We are looking among 12 crystals that contain palladium for one with a basal-plane Drude plasma energy of 7.54 eV, to within 0.06 eV. Each candidate is calculated separately with PBE in Quantum ESPRESSO.

Earlier calculations give the volume per atom for each candidate, as listed below.

| candidate | structure | volume per atom (Å³) |
|---|---|---|
| CoPd | P4/mmm | 13.4 |
| CoPd | WC type | 13.5 |
| PdPt | P4/mmm | 15.4 |
| PdIr | P4/mmm | 14.8 |
| CoPd | R-3m | 13.4 |
| AgPd | P4/mmm | 16.5 |
| CuPd | CsCl type | 13.7 |
| PdRh | P4/mmm | 14.7 |
| FePdRh2 | P4mm | 14.0 |
| NiPd | R-3m | 13.4 |
| FePd | R-3m | 14.0 |
| FeCo2Pd | P4mm | 12.4 |

Among crystals that contain palladium, a larger volume per atom mostly goes with a higher basal-plane Drude plasma energy, according to earlier results. This tells us where to look first. First up is PdRh, with a result of 7.41 eV. Since we fell short, we look for a larger volume per atom. PdIr, at 14.8 Å³, gives 7.52 eV. This is close enough to the target of 7.54 eV, and the search ends with this crystal after two runs.